For CuAu (P4/mmm), I searched for the pressure that gives a Grüneisen parameter of 2.229, within 0.020. The runs used PBEsol in VASP 6.6.1. At the moment the only settings I can compute are 0, 3, 6, 9 and 12 GPa.

I started at 3 GPa. That gives 2.440. The value is above the target. With a single run the direction is unclear, so I tried 0 GPa. That gives 2.539.

From the last two runs, a linear estimate gives about 9.4 GPa. The closest available choice is 9 GPa. The result there is 2.325. Drawing a straight line through the last two points puts the target near 13.0 GPa. The nearest setting I can use is 12 GPa. It gives 2.238. That result meets the target within the tolerance. No further runs are needed.